### Crystals of three elements and their effective hole masses: finding the one we needed

We had 11 crystals of three elements and wanted one with an effective hole mass of 0.46 mₑ, give or take 0.04 mₑ. Each candidate took its own PBEsol calculation in Elk, one after the other. The geometries came from an earlier relaxation with r2SCAN.

Here is the band gap for each candidate, as known from earlier calculations.

| candidate | structure | band gap (eV) |
|---|---|---|
| YInN2 | P3m1 | 1.23 |
| CsCaH3 | cubic perovskite | 2.94 |
| LuTaO4 | P-4m2 | 2.12 |
| InAlSb2 | P3m1 | 0.30 |
| PbTiO3 | cubic perovskite | 1.58 |
| ZrSO | half-Heusler | 1.09 |
| AlInP2 | P3m1 | 1.37 |
| ZrIrSb | half-Heusler | 1.40 |
| TiIrAs | half-Heusler | 0.74 |
| Ca2SO | P4/mmm | 2.23 |
| ZrGeO4 | Cmmm | 1.32 |

Earlier work on crystals of three elements had shown that a larger band gap mostly meant a larger effective hole mass, so we chose accordingly.

The first candidate was ZrIrSb, and its effective hole mass came out as 0.35 mₑ. That was too low, so the next crystal had a larger band gap. It was PbTiO3, with 1.58 eV, and it gave 0.42 mₑ. This was the crystal we wanted, so we stopped there.